At which thickness of a film with (100) faces does the mean nearest-neighbour distance of WGeSn (C2/m) reach 2.7318 Å, within 0.0004 Å? This is answered by calculations with PET-OMAD-S in UPET. The admissible settings are 4.3, 8.6, 13 and 17.3 Å, and no values between them are computed.

A first calculation at 8.6 Å gives 2.7247 Å. The target is higher than this. A second run, at 17.3 Å, is needed to see in which direction to proceed, and it gives 2.7226 Å. The result moved in the wrong direction. A run at 4.3 Å, on the other side, gives 2.7316 Å. This agrees with the target of 2.7318 Å to within the tolerance, which ends the search after three runs.